Searching crystals of space group P4/mmm that contain copper for a target density of states near the Fermi level

To find a crystal with a density of states near the Fermi level of 0.98 states/eV per atom (tolerance 0.03 states/eV per atom) among 12 crystals of space group P4/mmm that contain copper, we calculated candidates individually with LDA (VWN) in FLEUR. The crystal structures used here had previously been relaxed with PBE. Known values of the mean atomic mass for all candidates are given in the following table.

```
candidate  mean atomic mass (u)
Al2CoCu                      44
CuPbPF                       80
Cd2Cu2N                      73
CuSnPF                       58
Ta2CuPt                     155
Mn2ZnCu                      60
CoCu3                        62
Al4CuPd                      46
CuGePF                       47
Nb2Cu                        83
Cu2PbPN                      76
Zr2CuPt                     110
```

Earlier results for crystals of space group P4/mmm that contain copper show that those with a higher mean atomic mass mostly have a higher density of states near the Fermi level, and this trend guided the choice of candidates.

Starting with Al2CoCu, we obtain a density of states near the Fermi level of 0.53 states/eV per atom.

With the value below the target, we turned to Nb2Cu, whose mean atomic mass is higher at 83 u, giving 0.73 states/eV per atom.

Next, Zr2CuPt was chosen for its higher mean atomic mass of 110 u, since the previous value was too low. It yields 0.98 states/eV per atom.

Accordingly, this is the crystal being sought, found after three runs.